## Which of the crystals that contain sulfur has the required minimum direct gap?

Which of 12 crystals that contain sulfur has a minimum direct gap of 10.431 eV, to within 0.200 eV? The minimum direct gap is calculated with MN15 in VASP 6.6.1, one candidate at a time. The crystal structures had been relaxed beforehand with r2SCAN.

We start from the following table, which gives the known mean atomic mass of each candidate.

```
candidate  structure  mean atomic mass (u)
Mg2SeS          P3m1                    40
CdSO4           Cmcm                    35
Zn2GaCuS4      I-42m                    49
Zn2InCuS4      I-42m                    55
TiS2           Fd-3m                    37
Mg2SeS         P-4m2                    40
BaSO4           Cmcm                    39
MgSO4           Cmcm                    20
Mg2SeS         I-42d                    40
CaSO4           Cmcm                    23
Zn2AlCuS4      I-42m                    44
Mg2SeS          R-3m                    40
```

Previous results for crystals that contain sulfur suggest that a higher mean atomic mass generally accompanies a smaller minimum direct gap. The choice of candidate is guided by this. Starting with Zn2GaCuS4, the calculation gives 4.332 eV. Too low, so a lower mean atomic mass is wanted. We take CaSO4 (23 u), which yields 10.315 eV. CaSO4 meets the target with 10.315 eV, after two runs.